We determine the biaxial strain in the (0001) plane at which the band gap of BN (P6_3/mmc) reaches 3.29 eV to within 0.01 eV, using LDA calculations in PySCF. Structural relaxation was carried out beforehand at the rev-vdW-DF2 level. The search is restricted to the discrete settings -0.75, 0, +0.75 and +1.5 %.

The first calculation, at 0 %, gives 3.34 eV.

This exceeds the target, and a single run does not indicate the direction of change, so a second run is performed at +0.75 %, giving 3.29 eV.

Agreement with 3.29 eV is thus achieved within the tolerance, concluding the search after two runs.